**AlRu (CsCl type): minimum optical phonon frequency against biaxial strain in the (001) plane**

For AlRu (CsCl type), the minimum optical phonon frequency depends on the biaxial strain in the (001) plane. This search finds the biaxial strain in the (001) plane that gives a minimum optical phonon frequency of 332 cm⁻¹, within 2 cm⁻¹. The calculations are done with PBEsol in GPAW. Calculations are restricted to the settings -2.4, -1.2, +1.2 and +2.4 %.

A first calculation is made at -2.4 %. It returns 336 cm⁻¹.

An extreme setting was used first. Its result is too high. This leaves the settings on one side only. The workflow selects +1.2 % from them and obtains 314 cm⁻¹.

Fitting a straight line to the last two runs gives an estimate of -1.7 %. The run is made at -1.2 %, the nearest available setting. The result is 331 cm⁻¹.

The target of 332 cm⁻¹ is reached within the tolerance. The search stops after three runs.